This search goes through 16 zinc-doped crystals to find one with a substitution energy of 1.6 eV, within 0.2 eV. The substitution energy is calculated with MACE-MPA-0 in MACE, one candidate at a time.

Here is the change in volume per atom of every candidate, taken from earlier calculations:

<table>
<tr><th>candidate</th><th>crystal structure</th><th>defect</th><th>change in volume (%)</th></tr>
<tr><td>Ni7Cu</td><td>Fm-3m</td><td>Zn-doped, cell of 32 atoms</td><td>0.6</td></tr>
<tr><td>GaMo2C</td><td>P6_3/mmc</td><td>Zn-doped, cell of 32 atoms</td><td>0.0</td></tr>
<tr><td>InAgSe2</td><td>R-3m</td><td>Zn-doped, cell of 28 atoms</td><td>-1.6</td></tr>
<tr><td>AlGa3O6</td><td>R3</td><td>Zn-doped, cell of 40 atoms</td><td>0.8</td></tr>
<tr><td>GaInO3</td><td>C2/m</td><td>Zn-doped, cell of 30 atoms</td><td>1.1</td></tr>
<tr><td>TaAlOs2</td><td>Heusler</td><td>Zn-doped, cell of 32 atoms</td><td>0.2</td></tr>
<tr><td>AlInCu2O4</td><td>R-3m</td><td>Zn-doped, cell of 32 atoms</td><td>2.7</td></tr>
<tr><td>ScAlIn2O6</td><td>R3</td><td>Zn-doped, cell of 40 atoms</td><td>2.1</td></tr>
<tr><td>Ga2In2SbAs3</td><td>Pm</td><td>Zn-doped, cell of 32 atoms</td><td>-1.6</td></tr>
<tr><td>Al3GaO6</td><td>Cm</td><td>Zn-doped, cell of 30 atoms</td><td>2.3</td></tr>
<tr><td>Al2GaN3</td><td>P3m1</td><td>Zn-doped, cell of 48 atoms</td><td>0.4</td></tr>
<tr><td>AlGaCu2O4</td><td>P-3m1</td><td>Zn-doped, −1.2% biaxial strain in the (0001) plane, cell of 32 atoms</td><td>0.2</td></tr>
<tr><td>AlIn5Sb6</td><td>Cm</td><td>Zn-doped, cell of 24 atoms</td><td>-1.8</td></tr>
<tr><td>AlCuGeSe4</td><td>I-4</td><td>Zn-doped, cell of 35 atoms</td><td>0.0</td></tr>
<tr><td>YAl3</td><td>P6_3/mmc</td><td>Zn-doped, cell of 24 atoms</td><td>-0.2</td></tr>
<tr><td>MgF2</td><td>Imma</td><td>Zn-doped, cell of 24 atoms</td><td>0.6</td></tr>
</table>

Among zinc-doped crystals, those with a larger change in volume per atom have mostly shown a higher substitution energy in earlier results. That rule guides the choice here.

1. As a first try, Zn-doped GaInO3 gives 2.1 eV.
2. The value lies above the target. A crystal with a smaller change in volume per atom is therefore next: Zn-doped AlGa3O6, whose change in volume per atom is 0.8 %. It gives 2.3 eV.
3. This time the rule of thumb did not hold: Zn-doped AlGa3O6 took us further from the target. Clearly the change in volume per atom is not the only factor, so we go on. Because the result is too high, we choose Zn-doped TaAlOs2, whose change in volume per atom of 0.2 % is smaller. Its result is 1.6 eV.

That value is close enough to the target of 1.6 eV, and this crystal is the one the search was after. It took three runs.